Finding the biaxial strain in the (001) plane that gives SrSe (rock salt) a chosen density

Our task is to find the biaxial strain in the (001) plane at which SrSe (rock salt) has a density of 4.560 g/cm³, within 0.010 g/cm³. Calculations with PBEsol, run in VASP, will answer it. The choice is restricted to 0, +1, +2 and +3 %, since these are the only settings at which a run can be made.

The first run, at +2 %, gives 4.478 g/cm³. So far the value is too low. Physics gives a clear hint here: stretching a crystal usually lowers its density. Following that hint, we move to +1 % and obtain 4.555 g/cm³. This is within the tolerance, and the search ends here after two runs.